Target: a volume per atom of 31.3 Å³, within 0.7 Å³. Candidates: 11 crystals of space group Cm. Method: WC in SIESTA, one candidate per run. The candidates and their known mean atomic masses:

```
candidate	mean atomic mass (u)
Si4Sn	46
TaNbBi2	173
Mg3CdO4	31
GaAlP2	40
AlGa7As5N3	58
AlGa	48
Mg2ZnAl3Sb3Te3	79
Mg3Zn3Cd2O8	39
Cd2SeS	84
Hg7Te5SeS	154
MgZnGeO4	32
```

Previous results on crystals of space group Cm indicate that the volume per atom is mostly larger when the mean atomic mass is higher. This trend directs the search.

1. For Mg3CdO4, the first candidate, the volume per atom is 13.1 Å³.
2. The result falls short of the target. Next comes Hg7Te5SeS, whose mean atomic mass is higher at 154 u. Result: 31.5 Å³.

The crystal meets the criterion, so no further candidate is needed. Total: two runs.